We search 10 crystals that contain rubidium for a crystal whose Debye temperature is 162 K to within 5 K. Each candidate is calculated separately with PBEsol, using VASP.

The mean atomic mass of each candidate is already known and is listed below.

| candidate | mean atomic mass (u) |
|---|---|
| CsRbGe2I6 (Pm) | 113 |
| RbBrO3 (R3m) | 43 |
| RbInBr4 (P2_1/c) | 87 |
| Rb2KAlF6 (Fm-3m) | 35 |
| Rb4I3Br (Pm-3m) | 100 |
| Cs3RbPd2C4 (Cm) | 75 |
| CsRbLiInCl6 (F-43m) | 55 |
| Rb2ZrCl6 (Fm-3m) | 53 |
| Rb6Te2Se (Immm) | 94 |
| CsRbMgSe2 (P-4m2) | 80 |

We can use a trend from earlier results for crystals that contain rubidium: those with a higher mean atomic mass mostly show a lower Debye temperature. We start with Rb4I3Br, which gives 115 K. Because the last result is too low, the next choice is RbInBr4, a crystal with a lower mean atomic mass (87 u). It gives 130 K. From a straight line through the two most recent results, the target corresponds to a mean atomic mass of about 59 u. The closest remaining crystal is CsRbLiInCl6 (55 u), with a result of 217 K. We next take Cs3RbPd2C4, whose mean atomic mass of 75 u is closest to the linear estimate of 75 u from the last two results. It gives 191 K. The result is too high. Going to a higher mean atomic mass leads us to CsRbMgSe2 (mean atomic mass 80 u), with a result of 162 K. This crystal therefore meets the target of 162 K, and the search is complete.